For YScSi2O7 (C2), the task is to find the share of O replaced by N at which the gap between filled and empty levels equals 1.134 eV to within 0.060 eV. The runs below are PBEsol calculations done in VASP 6.6.1. You may choose only among 0, 4.76, 7.14 and 14.29 %, since no other settings can be run.

A first calculation at 0 % yields 4.720 eV. The first run was made at an extreme setting, and the result was above the target. This leaves settings on one side only. We therefore try 4.76 % next and obtain 1.130 eV. This is within the tolerance, so the search ends after two runs. For exactly 1.134 eV, interpolation between the runs gives a setting of about 4.75 %.